### Selecting from crystals of space group P3m1 that contain phosphorus by minimum optical phonon frequency

Using UPET with PET-OMAD-S, we screen 12 crystals of space group P3m1 that contain phosphorus one by one for a minimum optical phonon frequency of 77.1 cm⁻¹ within 5.0 cm⁻¹.

From earlier calculations, the candidates have the following mean nearest-neighbour distances:

```
candidate   mean nearest-neighbour distance (Å)
InBPN                                      1.81
Al3GaP2N2                                  2.03
GaBSbP                                     2.14
AlIn5Sb4P2                                 2.65
GaBPN                                      1.77
GaIn2Sb2P                                  2.61
ScAlP2                                     2.41
AlIn5As3P3                                 2.54
AlBPN                                      1.77
Al2InBP4                                   2.25
Ga6Sb2AsP3                                 2.42
Al5InP3N3                                  2.08
```

The choice is guided by earlier results for crystals of space group P3m1 that contain phosphorus: those with a larger mean nearest-neighbour distance mostly have a lower minimum optical phonon frequency.

For AlIn5As3P3, the first candidate, the minimum optical phonon frequency is 30.8 cm⁻¹. Too low. A smaller mean nearest-neighbour distance is needed, so Al2InBP4 (mean nearest-neighbour distance 2.25 Å) is calculated, giving 49.3 cm⁻¹. Linear estimation suggests a mean nearest-neighbour distance of about 1.81 Å. Among those left, InBPN (1.81 Å) is closest, with a result of 121.0 cm⁻¹. A linear estimate places the target near a mean nearest-neighbour distance of 2.08 Å. The closest remaining candidate, Al5InP3N3 at 2.08 Å, yields 46.9 cm⁻¹. The linear estimate is a mean nearest-neighbour distance of about 1.97 Å. Al3GaP2N2, whose mean nearest-neighbour distance is 2.03 Å, comes nearest and gives 77.6 cm⁻¹. The search stops here: this is the crystal sought.